Finding a crystal with the right maximum zone-centre phonon frequency without LO shift among crystals of space group P2_1/m

We want to find, among 12 crystals of space group P2_1/m, a crystal with a maximum zone-centre phonon frequency without LO shift of 905.49 cm⁻¹, allowing 10.00 cm⁻¹ either way. The maximum zone-centre phonon frequency without LO shift is calculated for one candidate after another with PET-MAD-S 1.6 in UPET. The following table collects the mean nearest-neighbour distance of each candidate from earlier calculations.

```
candidate	mean nearest-neighbour distance (Å)
CuPd2Sn	2.641
SrAgBiSe3	2.863
PdPtSi2	2.434
ZrVSi2	2.498
CdSb2	2.966
Ti2AlCu	2.624
Hf2GeN4	1.938
LaAsTe3	2.761
SiGe2P4	2.278
ZrTi3Si4	2.499
Si2GeP4	2.246
PdPtSiGe	2.457
```

Earlier results tell us something helpful about crystals of space group P2_1/m: those with a larger mean nearest-neighbour distance mostly have a lower maximum zone-centre phonon frequency without LO shift. We let this guide the search. First up is ZrVSi2, for which we obtain 449.36 cm⁻¹. Too low. The next candidate should have a smaller mean nearest-neighbour distance, so we take Hf2GeN4, at 1.938 Å, and get 902.96 cm⁻¹. This is within the tolerance of the target, so this crystal is the one we were looking for.